We look for the strain along [001] under uniaxial stress at which Al2NiCu (P4/mmm) has a maximum zone-centre phonon frequency without LO shift of 350.0 cm⁻¹. A deviation of up to 1.0 cm⁻¹ is accepted. Each run is a PBEsol calculation with the unnamed code. Runs are only possible at 0, +1, +2 and +3 %.

Run 1 is at 0 % and gives 356.8 cm⁻¹.

Run one sat at the edge of the available settings. The value it gave was too high. So the search can only move one way from here. Next up is +1 %, which gives 349.7 cm⁻¹.

The result falls within the tolerance. The search is done, with two runs in total.

If exactly 350.0 cm⁻¹ is needed, interpolation points to about +0.96 %.